This section finds the shear strain between [0001] and [1-100] that gives InSb (wurtzite) a minimum direct gap of 0.543 eV. The tolerance is 0.004 eV. HSE12 calculations in VASP 6.6.1 are used. The available settings are 0, +1.5, +3 and +4.5 %. No other settings can be run.

The first run, at +3 %, gives 0.577 eV.

This lies above the target. A second setting, +4.5 %, is tried to find the direction. The result is 0.541 eV.

That is close enough to 0.543 eV. No further runs are needed.

For exactly 0.543 eV, interpolation between runs gives a setting of about +4.42 %.